### Finding the strain along [0001] under uniaxial stress that gives CdHgSeS (P3m1) a set maximum zone-centre phonon frequency without LO shift

At which strain along [0001] under uniaxial stress does the maximum zone-centre phonon frequency without LO shift of CdHgSeS (P3m1) come to 260.7 cm⁻¹, within 0.4 cm⁻¹? We find out with PBEsol in VASP. We can run the calculation only at -1.6, -0.8, 0, +0.8 and +1.6 %.

The first run, at 0 %, gives 256.5 cm⁻¹.
The result lies too low. A single run cannot show the trend. We test −1.6 % and get 260.6 cm⁻¹.
This meets the target of 260.7 cm⁻¹. The search ends.